Among 11 crystals that contain magnesium, a crystal is sought whose c-axis product of resistivity and mean free path is 24.1 ×10⁻¹⁶ Ω m², within 1.0 ×10⁻¹⁶ Ω m². Each candidate is calculated in turn with r2SCAN, using the unnamed code. From earlier calculations, the candidates have the following values of volume per atom.

| candidate | volume per atom (Å³) |
|---|---|
| BaMgAl3 (I-4m2) | 25.21 |
| MgZr2Ti (P4/mmm) | 21.64 |
| MgPt2W (P4/mmm) | 15.44 |
| NaMgGe (P4/nmm) | 23.63 |
| MgCu2 (P6/mmm) | 14.04 |
| BaMgSi3 (I-4m2) | 22.48 |
| Mg2Ni3B (R-3m) | 11.50 |
| BaMgGa3 (I-4m2) | 23.67 |
| Y3Mg2Al (P-3m1) | 26.00 |
| Mg2Ni3P (R-3m) | 12.60 |
| BaMgIn3 (I-4m2) | 29.52 |

Previous calculations on crystals that contain magnesium show a tendency for the c-axis product of resistivity and mean free path to be larger when the volume per atom is larger, and this informs the selection.

For the first candidate, BaMgGa3, the c-axis product of resistivity and mean free path is found to be 26.1 ×10⁻¹⁶ Ω m². The value lies above the target. The next candidate has a smaller volume per atom: BaMgSi3, at 22.48 Å³, which gives 23.5 ×10⁻¹⁶ Ω m². With the target at 24.1 ×10⁻¹⁶ Ω m², this result is close enough, and the search concludes with this crystal.